In this section I look for the biaxial strain in the (0001) plane that brings the density of Al2O3 (R-3c) to 4.14 g/cm³, within 0.01 g/cm³, with calculations done in CP2K at the LDA level. Only the settings -2, -1, 0, +1 and +2 % were available for the runs.

I started with a run at 0 %, which gives 4.08 g/cm³. Physics gives a clear hint here: stretching a crystal usually lowers its density. With the value too low, the next setting to try was −2 %, and it produced 4.21 g/cm³.

Drawing a straight line through the last two results, the target would be reached at about −0.9 %. The closest setting available is −1 %, and it gives 4.14 g/cm³. As this falls within the allowed deviation from 4.14 g/cm³, the search stopped here, having taken three runs in total.